I wanted to know at which number of layers the minimum direct gap of GaInSeS (R3m) reaches 0.44 eV, within 0.07 eV. I answered this with calculations using optB86b-vdW in VASP. For the structures I relied on a prior relaxation with PBE+D3(BJ). The answer has to come from runs at 1, 2, 3 and 4 layers, as I cannot run at any other setting.

I started at 1 layer, which gives 1.96 eV. At the extreme setting used first, the result was too high. I therefore turned to the remaining side and ran 3 layers, which gives 0.83 eV. The last step went the right way but not far enough, so I ran 4 layers, further on. It gives 0.48 eV. This is within the tolerance, so I ended the search here.